Using VASP and rev-vdW-DF2, the density of 10 crystals of space group Pm is calculated candidate by candidate until one reaches 6.49 g/cm³ within 0.10 g/cm³.

The table gives the known mean atomic mass of the candidates.

| candidate | mean atomic mass (u) |
|---|---|
| Mo2TeSe2S | 84.9 |
| Ti2Te5Se | 101.6 |
| ScGeSbTeSe3 | 86.3 |
| WMoCl4O4 | 48.6 |
| WMo3Te4Se4 | 108.2 |
| NbMo3SeS7 | 57.0 |
| HfTiSe2S2 | 74.7 |
| Mo4Te2Se3S3 | 81.0 |
| BiSbTe2Se | 133.0 |
| AlB3N4 | 14.4 |

Earlier results for crystals of space group Pm show that those with a higher mean atomic mass mostly have a higher density. This guides the choice of the next candidate.

For BiSbTe2Se, the first candidate, the result is 6.90 g/cm³.

To bring the value down, Ti2Te5Se is calculated (mean atomic mass 101.6 u, lower): 6.56 g/cm³.

This is the crystal we were looking for, so the search ends.